**Finding the pressure that gives KBiO2 (R-3m) a chosen lattice parameter c**

Our target is a lattice parameter c of 18.4346 Å for KBiO2 (R-3m), with a tolerance of 0.0600 Å. The setting we vary is the pressure, and each run uses PBE in GPAW. Runs are limited to 0, 5, 10 and 15 GPa, and no other setting can be chosen.

The first run, at 0 GPa, gives 18.9480 Å. The next run uses 5 GPa. It was chosen because the value so far is too high and because pressure usually shortens the lattice parameters. The result is 18.4168 Å. Since this is close enough to 18.4346 Å, within the tolerance, no further runs are needed. The search took two runs in total. From interpolation between the runs, the setting for exactly 18.4346 Å is about 4.83 GPa.